At what strain along [100] under uniaxial stress does the volume per atom of BaSrSb4O12 (P2/m) reach 15.29 Å³, within 0.01 Å³? We answer this with PBEsol calculations in VASP 6.6.1. Keep the available settings in mind. They are 0, +0.75, +1.5 and +2.25 %, and nothing in between.

The first try is at +1.5 %, and it gives 15.32 Å³. With the value too high, we look to what we know: stretching a crystal usually gives it more volume. This points to 0 %, which gives 15.26 Å³.

A straight line through the last two points meets the target at roughly +0.75 %. So we try +0.75 % next. The result is 15.29 Å³. That is within the tolerance, so the search stops here.